We want the biaxial strain in the (0001) plane at which MnNiO3 (R-3) has a volume per atom of 8.99 Å³, to within 0.01 Å³. The runs below use PBEsol in VASP. Only the settings -0.8, 0, +0.8 and +1.6 % can be used here, so any value in between has to be judged from these runs.

The first run, at +1.6 %, gives 9.18 Å³. The current value is too high, and stretching a crystal usually gives it more volume. This points to 0 % as the next setting. The run gives 9.02 Å³. We moved toward the target but did not reach it, so we continue to -0.8 %. The result is 8.95 Å³. Between the neighbouring settings -0.8 % and 0 % the result passes through the target of 8.99 Å³, but neither setting lands inside the tolerance. The best available is 0 %, giving 9.02 Å³. A straight-line estimate places the crossing near -0.34 %.